The task is to find, among 12 films with (110) faces, a crystal with an electron affinity of 4.787 eV, to within 0.100 eV, calculating one candidate at a time with r2SCAN in GPAW 26.7.0. The earlier calculations give us the mean nearest-neighbour distance of every candidate, as the table shows:

| candidate | crystal structure | film | mean nearest-neighbour distance (Å) |
|---|---|---|---|
| Si2GeC(110) | I-42d | 8.8 Å | 1.998 |
| Al7As5P2(110) | – | 14 Å, P at the surface | 2.407 |
| SrS(110) | rock salt | 8.5 Å | 2.896 |
| NaI(110) | rock salt | 9.1 Å | 3.112 |
| LiMgAs(110) | half-Heusler | 11.0 Å | 2.623 |
| CuBr(110) | zinc blende | 10.1 Å | 2.412 |
| AlP(110) | zinc blende | 7.8 Å | 2.331 |
| GaAs(110) | zinc blende | 6.1 Å | 2.446 |
| LiGaSe2(110) | I-42d | 4.2 Å | 2.471 |
| CsNa2Bi(110) | Heusler | 5.7 Å | 3.302 |
| ZnS(110) | zinc blende | 7.6 Å | 2.269 |
| TlCuSe2(110) | I-42d | 4.1 Å | 2.404 |

So, going by earlier results for films with (110) faces, a larger mean nearest-neighbour distance mostly means a smaller electron affinity, and that is how the candidate is chosen.

Beginning with TlCuSe2(110), we get an electron affinity of 4.591 eV.

We're below the target, so we pick AlP(110), whose mean nearest-neighbour distance of 2.331 Å is smaller. That gives 4.212 eV.

Contrary to the rule of thumb, AlP(110) ends up further from the target. Clearly more than the mean nearest-neighbour distance matters, but the search continues. Since that is too low, ZnS(110), with a smaller mean nearest-neighbour distance of 2.269 Å, is next. Result: 3.289 eV.

For ZnS(110) the rule of thumb fails, and the result drifts away from the target. So the mean nearest-neighbour distance isn't everything, and we carry on. Since that is too low, Si2GeC(110), with a smaller mean nearest-neighbour distance of 1.998 Å, is next. Result: 4.792 eV.

So this is the crystal we were looking for.